Calculations at the PBEsol level with VASP 6.6.1 were used to find the biaxial strain in the (0001) plane for which the volume per atom of TiSn3Te4S4 (R3m) equals 26.62 Å³ to within 0.05 Å³. The search is limited to the values -2.4, -1.6, -0.8 and 0 %, at which calculations can be performed.

At 0 %, a value of 27.62 Å³ was obtained. The value obtained so far was too high. Since stretching a crystal usually gives it more volume, the search moved to -1.6 %, which gave 27.11 Å³. The last step went in the right direction but not far enough, so -2.4 % was tried next. It gave 26.64 Å³. This is within the tolerance, and the search was therefore ended.